**Tuning the density of Mg5Zn3O8 (R3m) by biaxial strain in the (0001) plane**

Task: find the biaxial strain in the (0001) plane at which the density of Mg5Zn3O8 (R3m) reaches 5.037 g/cm³, within 0.008 g/cm³. Calculations with PET-OMAD-S+D3(BJ) in UPET 0.3.1 answer this. At -2.25, -1.5, -0.75 and 0 % a run is possible, and at no other setting.

At 0 %, the first result is 4.983 g/cm³. The value so far is too low. Since stretching a crystal usually lowers its density, the next setting is -1.5 %. It gives 5.092 g/cm³. By a linear estimate, the target lies near -0.74 %. The next run uses the nearest setting, -0.75 %, and returns 5.037 g/cm³. This lies within the tolerance. Done in three runs.

For reference, the runs in the order they were carried out:

```
strain (%)	density (g/cm³)
0	4.983
-1.5	5.092
-0.75	5.037
```